### Screening crystals that contain indium by bulk modulus

9 crystals that contain indium are candidates. Target bulk modulus: 29.67 GPa, within 2.00 GPa. Each is calculated in turn with PBE+D3(BJ) in CP2K. Earlier calculations give the mean nearest-neighbour distance of each candidate:

```
candidate             mean nearest-neighbour distance (Å)
In4Sb2AsP (P-42m)                                   2.672
GaIn2AsN2 (Imm2)                                    2.127
AlInB2Sb4 (P-4m2)                                   2.451
In4SbP3 (P-43m)                                     2.610
AlInSbP (P3m1)                                      2.493
Ca2LiIn (Heusler)                                   3.297
InAlN2 (P-4m2)                                      1.982
InAlSb2 (R3m)                                       2.709
Al2GaInSb2As2 (Fmm2)                                2.558
```

Among crystals that contain indium, a larger mean nearest-neighbour distance has mostly gone with a lower bulk modulus in earlier results. The choice follows this.

Start with AlInB2Sb4. Its bulk modulus is 67.05 GPa. The result is too high, so InAlSb2 follows, its mean nearest-neighbour distance larger at 2.709 Å. Result 47.51 GPa. This is too high, so a crystal with a larger mean nearest-neighbour distance is taken next: Ca2LiIn, whose mean nearest-neighbour distance is 3.297 Å. It gives 30.23 GPa. That meets the target. The search ends with this crystal after three runs.